**A crystal with the wanted effective electron mass among crystals that contain sulfur**

Here is how I searched 13 crystals that contain sulfur for an effective electron mass of 0.807 mₑ, within 0.030 mₑ. The runs used PBE+D4 in CP2K 2026.2, one candidate at a time. Below is what earlier calculations give for the minimum direct gap of each candidate.

<table>
<tr><th>candidate</th><th>structure</th><th>minimum direct gap (eV)</th></tr>
<tr><td>NaLi2Bi3S6</td><td>C2/m</td><td>1.39</td></tr>
<tr><td>Al4TeSeS2</td><td>R3m</td><td>1.13</td></tr>
<tr><td>Al2SeS</td><td>R3m</td><td>2.32</td></tr>
<tr><td>CdS</td><td>wurtzite</td><td>1.17</td></tr>
<tr><td>CdS</td><td>zinc blende</td><td>1.10</td></tr>
<tr><td>Sr2SeSO2</td><td>Cc</td><td>1.08</td></tr>
<tr><td>In2SeS</td><td>P-3m1</td><td>0.49</td></tr>
<tr><td>In2SeS</td><td>P-6m2</td><td>0.37</td></tr>
<tr><td>ZnCd5Se3S3</td><td>P3m1</td><td>0.64</td></tr>
<tr><td>Al2SeS</td><td>P-6m2</td><td>2.30</td></tr>
<tr><td>MgCdS2</td><td>R-3m</td><td>1.58</td></tr>
<tr><td>La2Se2S</td><td>P-6m2</td><td>1.42</td></tr>
<tr><td>Zn3HgSe2S2</td><td>P3m1</td><td>0.73</td></tr>
</table>

Earlier results help here. For crystals that contain sulfur, those with a larger minimum direct gap mostly show a larger effective electron mass. So the minimum direct gap guides the search.

1. The first run was for Sr2SeSO2. It gave an effective electron mass of 0.731 mₑ.
2. The value was too low, so the next candidate needed a larger minimum direct gap. CdS (wurtzite) has 1.17 eV. Its result was 0.127 mₑ.
3. CdS (wurtzite) went the wrong way, despite the rule of thumb. Minimum direct gap clearly isn't the whole story. The search continued. A candidate with a larger minimum direct gap was needed because the result was too low. Al2SeS (P-6m2), with 2.30 eV, gave 0.814 mₑ.

That matches 0.807 mₑ within the tolerance. This is the one. It took three runs.